### Crystals of space group P3m1: screening by longitudinal speed of sound

This record asks which of 9 crystals of space group P3m1 has a longitudinal speed of sound of 3.3 km/s, to within 0.1 km/s. The longitudinal speed of sound is calculated for one candidate at a time with PET-OMAD-S in UPET. Previous calculations supply the volume per atom of each candidate, shown in the table that follows.

```
candidate,volume per atom (Å³)
AlGaIn2N4,13.17
Al3Ga3Sb5P,27.37
Ru2SiGe,12.89
Si3Ge,20.59
AlB5N6,6.62
Al4AsP3,21.05
MgZn3Te2S2,24.37
MgCdHgTe3,34.06
ZnCdTeSe,28.09
```

The choice was guided by earlier results for crystals of space group P3m1: where the volume per atom is larger, the longitudinal speed of sound is mostly lower.

1. The search begins with Al4AsP3, whose longitudinal speed of sound comes out at 7.0 km/s.
2. Too high. Moving to a larger volume per atom, the search takes MgCdHgTe3, at 34.06 Å³, which returns 2.9 km/s.
3. To bring the value up, a candidate with a smaller volume per atom is needed. Al3Ga3Sb5P, whose volume per atom is 27.37 Å³, gives 4.3 km/s.
4. As the result exceeds the target, the next candidate has a larger volume per atom. ZnCdTeSe (28.09 Å³) yields 3.5 km/s.

The search ended without a match. On the results gathered and the rule that guided the search, the wanted crystal should have a volume per atom between 28.09 Å³ and 34.06 Å³, but none of the untried candidates falls in that range. The closest result was that of ZnCdTeSe, at 3.5 km/s.